### Finding the strain along [100] under uniaxial stress that gives Co4SiGe7 (C2) a chosen density

We seek the strain along [100] under uniaxial stress at which Co4SiGe7 (C2) has a density of 7.434 g/cm³, to within 0.005 g/cm³. The answer comes from PET-OMat-S calculations run in UPET 0.3.1. No settings other than -1.5, -0.75, 0, +0.75 and +1.5 % can be run.

At +1.5 %, the first calculation gives 7.382 g/cm³. The value so far is too low. It is known that stretching a crystal usually lowers its density. The next run therefore uses 0 %, which gives 7.431 g/cm³. This result is within the tolerance. No further run is needed.